The aim of this part was to find the pressure at which the change in volume per atom of CdP2 (Pna2_1) reached -3.0 %, within 0.2 %. To answer this, calculations were run with r2SCAN in VASP 6.6.1. We were able to run the calculations at 1, 2, 3 and 4 GPa and at no other settings.

The first setting tried was 3 GPa, and the result was -4.3 %.

The value was below the target. Since one run could not show the direction, a second run was made at 2 GPa, which gave -2.9 %. As this was close enough to -3.0 %, the search was finished.